The question here is at which biaxial strain in the (100) plane the band gap of La2ScAlO6 (C2/m) reaches 5.66 eV, within 0.03 eV. We answer it with HSE06 calculations in VASP 6.6.1. Before these calculations, all structures were relaxed with r2SCAN. Only a fixed set of settings is available for runs, namely -1.5, 0, +1.5 and +3 %.

Our first run is at 0 %, with a result of 5.46 eV. That falls short of the target. To see which way to go we need a second run, at +1.5 %, and it gives 5.28 eV.

The last two runs, joined by a straight line, point to about -1.7 %. So we take -1.5 %, the closest available setting, which gives 5.66 eV. With that, the result is inside the tolerance and no further runs are needed.